Which of 11 crystals that contain hafnium has a band gap of 1.652 eV, within 0.020 eV? To answer this, the band gap is calculated for one candidate at a time with HSE06@PBE in GPAW. The crystal structures were relaxed beforehand with PBE+D3(BJ).

Listed below is the mean atomic mass of each candidate, known before the search.

```
candidate    structure  mean atomic mass (u)
Hf3SnS8          P-3m1                    76
Hf5Se4S6            Cm                    93
HfSnSe4           C2/m                   102
Hf3Se5S             Cm                   107
Zr2HfS6           C2/m                    61
HfPtS4            C2/m                    84
ZrHf2TeSeS4         Cm                    87
ZrHfSe2S2           Cm                    82
Hf2PtSnS8         P2/m                    77
ZrHfSeS3            Cm                    74
HfSn3SeS7         P3m1                    70
```

Guided by earlier results for crystals that contain hafnium, in which a higher mean atomic mass mostly came with a smaller band gap, the search picks its candidates accordingly.

Calculation begins with HfSn3SeS7, which gives 1.397 eV.

Because the last result is too low, Zr2HfS6 is chosen next for its lower mean atomic mass, 61 u. It yields 1.638 eV.

This crystal is therefore the one sought, and the search ends.